Aim: to find the biaxial strain in the (001) plane at which the mean nearest-neighbour distance of BaZrO3 (cubic perovskite) reaches 2.247 Å, within 0.002 Å. Method: rigid-ion Morse calculations in LAMMPS 22 Jul 2025. Calculations can be carried out at the following settings only: -2.25, -1.5, -0.75 and 0 %.

The first run is made at 0 % and gives 2.272 Å.

At this stage the result is too high, and stretching a crystal usually moves its atoms apart. Setting -1.5 % is therefore run next. It gives 2.247 Å.

The result agrees with the target of 2.247 Å to within the tolerance, so the search is complete after two runs.